Here it is shown how the biaxial strain in the (0001) plane can be found at which the band gap of NiO2 (R-3m) equals 0.845 eV to within 0.010 eV. Each run is a calculation with PBE+D3(BJ) in VASP 6.6.1. The choice of settings is limited, since a run can be set up only at -1.2, 0, +1.2 and +2.4 %.

At 0 %, the first run gives 0.910 eV.

So far the value is too high. One run is not enough to show which way to go, so the calculation is repeated at +1.2 %, giving 0.844 eV.

The required accuracy has been reached, and the search is finished with two runs.